A survey of crystals of space group Pmn2_1 that contain phosphorus for a target transverse speed of sound

Calculations with UPET 0.3.1, using PET-OMat-S, are performed candidate by candidate in order to find which of 12 crystals of space group Pmn2_1 that contain phosphorus has a transverse speed of sound of 2.76 km/s, within 0.08 km/s.

The mean nearest-neighbour distance of every candidate is already known from previous calculations. The values are as follows.

| candidate | mean nearest-neighbour distance (Å) |
|---|---|
| RuAsP | 2.352 |
| ScAlAsP | 2.448 |
| Al2AsP | 2.406 |
| Ag2As2PBr | 2.485 |
| Fe3NiP2 | 2.201 |
| Cr2AsP | 2.343 |
| MnCoP2 | 2.233 |
| AlTlAsP | 2.498 |
| AlGaPN | 2.042 |
| Ga2AsP | 2.410 |
| In2AsP | 2.604 |
| K2Na2PCl | 3.006 |

Which candidate to try is decided with reference to crystals of space group Pmn2_1 that contain phosphorus, for which earlier work shows that a larger mean nearest-neighbour distance is mostly accompanied by a lower transverse speed of sound.

We begin with MnCoP2, which gives 4.10 km/s.

Being too high, the result points towards a larger mean nearest-neighbour distance. The choice falls on AlTlAsP (2.498 Å), which gives 2.20 km/s.

On a linear estimate from the last two results, the target corresponds to a mean nearest-neighbour distance of roughly 2.420 Å. The closest remaining candidate is Ga2AsP, at 2.410 Å, which yields 3.08 km/s.

The two most recent results, taken as lying on a straight line, indicate a mean nearest-neighbour distance of approximately 2.442 Å. ScAlAsP, with 2.448 Å, is closest to this and yields 2.74 km/s.

This is the crystal that was sought, and the search ends after four runs.